The question is which of 13 crystals that contain silicon has a minimum direct gap of 3.004 eV, within 0.200 eV. The minimum direct gap is calculated for one candidate at a time with HSE03 in VASP. Before these calculations, all structures had been relaxed with r2SCAN.

Below are the candidates together with their mean atomic mass, which is known already.

```json
[
  {"candidate": "Cu2HgSiTe3Se (Cm)", "mean atomic mass (u)": 102.19},
  {"candidate": "HfSi2SnO8 (Immm)", "mean atomic mass (u)": 40.11},
  {"candidate": "Si13C (R3)", "mean atomic mass (u)": 26.94},
  {"candidate": "Zr2SiGeO8 (Imm2)", "mean atomic mass (u)": 34.26},
  {"candidate": "Si2GeC (I-42d)", "mean atomic mass (u)": 35.20},
  {"candidate": "SiGeO4 (P321)", "mean atomic mass (u)": 27.45},
  {"candidate": "TiSiO4 (Cmmm)", "mean atomic mass (u)": 23.32},
  {"candidate": "SiGe7 (Cmm2)", "mean atomic mass (u)": 67.06},
  {"candidate": "TiSi2O6 (C2)", "mean atomic mass (u)": 22.23},
  {"candidate": "Si2GeO6 (C2)", "mean atomic mass (u)": 24.98},
  {"candidate": "Si13Sn (R3)", "mean atomic mass (u)": 34.56},
  {"candidate": "Mg2SiSnO6 (Cm)", "mean atomic mass (u)": 29.14},
  {"candidate": "KSi2BO6 (P2_12_12_1)", "mean atomic mass (u)": 20.21}
]
```

Among crystals that contain silicon, earlier results indicate that a higher mean atomic mass usually goes with a smaller minimum direct gap. That trend is used to guide the search.

1. First up is Si13Sn, with a result of 1.857 eV.
2. The result is too low, so a crystal whose mean atomic mass is lower comes next. That is TiSiO4 (23.32 u), which gives 2.316 eV.
3. As the result lies below the target, the search continues with KSi2BO6, where the mean atomic mass is lower at 20.21 u, and obtains 7.119 eV.
4. As the result lies above the target, the search continues with TiSi2O6, where the mean atomic mass is higher at 22.23 u, and obtains 5.838 eV.

Unfortunately this one ends without a hit. Every result so far, read together with the rule that steered the search, points to a mean atomic mass between 22.23 u and 23.32 u, and none of the candidates we haven't tried yet lies in that range. For the record, TiSiO4 came closest to 3.004 eV with 2.316 eV.